The aim of this part of the work was to locate the pressure for which the lattice parameter c of Al2In2S3O3 (R3) equals 15.60 Å within a tolerance of 0.05 Å. The calculations were carried out with PBE in VASP. Since runs are possible only at 0, 5, 10 and 15 GPa, the answer is restricted to these values.

At 15 GPa, the initial run gives 14.59 Å. It is known that pressure usually shortens the lattice parameters. As the current result was too low, this pointed to 5 GPa as the next setting, and the run there gave 15.20 Å. A straight line through the last two results reaches the target at about −1.6 GPa. The nearest available setting is 0 GPa, which gives 15.59 Å. The result is thus within the tolerance, and the search concluded after three runs in total.